Finding the share of C replaced by Ge at which SiC (zinc blende) reaches a set volume per atom

Question: at which share of C replaced by Ge does the volume per atom of SiC (zinc blende) reach 12.401 Å³, within 0.500 Å³? I answer it with LDA calculations in SIESTA. My calculations are restricted to 0, 25, 50, 75 and 100 %, so the answer has to come from those runs.

First run at 75 %: 17.740 Å³. That is too high, and one run does not tell me which way to move, so I try 50 % next. It gives 14.760 Å³. Taking the last two points as a straight line puts the target at roughly 30 %, so I go to 25 %, the nearest setting. It gives 12.484 Å³. That is within the tolerance, so I stop here after three runs.